## Using the strain along [001] under uniaxial stress to reach a given volume per atom for Ta2O5 (Cm)

We look for the strain along [001] under uniaxial stress that brings the volume per atom of Ta2O5 (Cm) to 13.177 Å³, with a tolerance of 0.020 Å³, using PBE calculations in VASP 6.6.1. The set of available settings is limited to 0, +1.5, +3 and +4.5 %.

At +4.5 %, the first calculation gives 13.481 Å³. Our value is too high. It is known that stretching a crystal usually gives it more volume, so the search continues with +1.5 %. This gives 13.269 Å³.

A linear estimate from the last two runs puts the target at about +0.2 %. The nearest setting we can use is 0 %, giving 13.164 Å³. That is within the tolerance, so the search finishes after three runs.